The task is to locate the biaxial strain in the (001) plane at which BPS4 (I222) reaches a maximum zone-centre phonon frequency without LO shift of 728 cm⁻¹, with a tolerance of 1 cm⁻¹. Calculations were done with r2SCAN+D3(BJ) in VASP 6.6.1. Runs are available only at 0, +1.2, +2.4 and +3.6 %.

Run 1 was made at 0 % and gave 736 cm⁻¹. Too high at the extreme setting means every candidate left lies on one side of it. The next run uses +1.2 % and returns 728 cm⁻¹. The result meets the target (728 cm⁻¹) within tolerance. Search complete.